The question taken up next concerns Si3GeO8 (Pmmm): which strain along [100] under uniaxial stress gives it a mean nearest-neighbour distance of 1.792 Å, to within 0.001 Å? It is settled by calculations with PBEsol in VASP. Calculations are available at 0, +0.5, +1 and +1.5 % and at no other settings.

At 0 %, the starting point, the result is 1.787 Å. It is known that stretching a crystal usually moves its atoms apart. Given a value that is too low, the search turns to +0.5 %, where the result is 1.789 Å. The last step went in the right direction but not far enough, so the next run goes further, to +1 %. It gives 1.792 Å. This lies within the tolerance of the target, and the search ends after three runs.